Which of 8 crystals with the wurtzite structure has a Fermi velocity of 4.5 ×10⁵ m/s, to within 0.1 ×10⁵ m/s? The Fermi velocity is calculated with PBE in CP2K 2026.2, one candidate at a time. All geometries were taken from earlier relaxations with PBEsol.

The table lists the candidates together with their mean atomic masses, which are already known.

```
candidate	mean atomic mass (u)
WN	99
ScTe	86
TiS	40
MnN	34
WP	107
WC	98
NbN	53
VN	32
```

Earlier results for crystals with the wurtzite structure show that those with a higher mean atomic mass mostly have a higher Fermi velocity. We use this to guide the choice.

1. The first candidate is NbN, whose Fermi velocity comes out at 3.4 ×10⁵ m/s.
2. Too low, so a higher mean atomic mass is wanted. We take ScTe (86 u), which yields 1.6 ×10⁵ m/s.
3. Against expectation, ScTe moves us away from the target, so the mean atomic mass alone cannot guide the choice. We go on. To bring the value up, we move to WP, whose mean atomic mass of 107 u is higher. Its result is 4.5 ×10⁵ m/s.

This crystal is therefore the one we wanted, found after three runs.